To find which of 14 crystals of the Cu3Au type came to a minimum optical phonon frequency of 119.0 cm⁻¹, within 5.0 cm⁻¹, candidates were calculated singly in VASP with PBEsol. Below, each candidate is listed with its mean nearest-neighbour distance, taken from earlier calculations.

```
candidate  mean nearest-neighbour distance (Å)
Mn3Ge                                   2.5410
Co3Rh                                   2.5214
Ru3Sb                                   2.7598
GaRu3                                   2.6776
GaCu3                                   2.5733
NaCd3                                   3.1465
Ta3Ag                                   2.9054
InPd3                                   2.8075
GaFe3                                   2.5443
Ag3Pt                                   2.8334
MgIn3                                   3.2304
La3Sn                                   3.4995
Zn3In                                   2.8803
TaRu3                                   2.7258
```

Among crystals of the Cu3Au type, a larger mean nearest-neighbour distance had mostly gone with a lower minimum optical phonon frequency in earlier results. The choice was guided by this.

The calculation for MgIn3, the starting candidate, gave 65.8 cm⁻¹.

A candidate with a smaller mean nearest-neighbour distance was needed because the result was too low. Ta3Ag, with 2.9054 Å, gave 120.2 cm⁻¹.

As this crystal met the target of 119.0 cm⁻¹, it was taken as the result of the search.